Value of the biaxial strain in the (0001) plane for a chosen density in Zr4HfCN4 (R3m)

Calculations with PBE in Quantum ESPRESSO are used to find the biaxial strain in the (0001) plane that brings the density of Zr4HfCN4 (R3m) to 8.128 g/cm³, within 0.030 g/cm³. Calculations are available only at the following settings: -3, -1.5, 0, +1.5 and +3 %.

The run at 0 % comes first and gives 8.292 g/cm³. It is known that stretching a crystal usually lowers its density. As the value is too high, the search moves to +1.5 % and obtains 8.137 g/cm³. With this value inside the tolerance, the search is complete after two runs.